Among 10 crystals of space group Cmmm that contain silicon, one with a volume per atom of 14.553 Å³ (tolerance 0.300 Å³) is wanted. Candidates are calculated singly with r2SCAN in VASP.

Known values of the mean atomic mass for the candidates:

```
candidate    mean atomic mass (u)
HfWSi4                      79.11
ZnCd2Co6Si3                 60.67
ZrSiGe2O8                   32.71
SiGe3O8                     31.16
HfSi                       103.29
ZrHf2SiO8                   50.36
HfSiGe2O8                   39.99
LaYPt4Si4                  112.05
TiSiGe2O8                   29.10
TiSi                        37.98
```

Among crystals of space group Cmmm that contain silicon, a higher mean atomic mass has mostly gone with a larger volume per atom in earlier results. The search uses this to pick candidates. For HfSi, the first candidate, the calculated volume per atom is 17.471 Å³. Above the target, so the search turns to a lower mean atomic mass. HfWSi4, at 79.11 u, yields 14.591 Å³. This crystal matches the target of 14.553 Å³, and the search ends after two runs.